I want to know at which biaxial strain in the (0001) plane the mean nearest-neighbour distance of GaIn3SbAs3 (R3m) reaches 2.629 Å, within 0.001 Å. I answer this with MACE-MPA-0 calculations in MACE. The available runs cover -1, -0.5, 0, +0.5 and +1 % and nothing in between.

My first calculation is at 0 %. It gives 2.634 Å. With the value too high, I used what is known from physics: stretching a crystal usually moves its atoms apart. That pointed me to −1 %, and the run gave 2.624 Å. A linear estimate gives about −0.50 %. The nearest available setting is −0.5 %, and there the value is 2.629 Å. That is close enough, so no further runs were needed.